We want the pressure at which TaSe2 (R3m) has a change in volume per atom of -9.06 %, within 0.50 %. To find it, runs are made with rev-vdW-DF2 in CP2K 2026.2. A run may be requested at 2, 4, 6 and 8 GPa, but not at any other setting.

Starting at 6 GPa, we obtain -9.94 %. The value is too low. A single run cannot tell us in which direction to move, so we try 4 GPa next, which gives -7.51 %. The search ends without a setting that fits. Between 4 GPa and 6 GPa, which sit next to each other among the available settings, the results bracket -9.06 % but both miss the tolerance. The nearer one is 6 GPa, giving -9.94 %, and a straight-line estimate places the target at about 5.3 GPa.